Volume per atom of AlAgS2 (P3m1) as a function of strain along [1-100] under uniaxial stress

Task: find the strain along [1-100] under uniaxial stress that brings the volume per atom of AlAgS2 (P3m1) to 18.55 Å³ (tolerance 0.01 Å³). Method: PET-MAD-S 1.6, program: UPET 0.3.1. Only the following settings are available for calculation: -1, 0, +1 and +2 %.

The search begins at +1 %, where the value is 18.47 Å³. The last result is too low, and stretching a crystal usually gives it more volume. Accordingly, +2 % is tried next. It yields 18.55 Å³. The tolerance is met, so no further run is needed.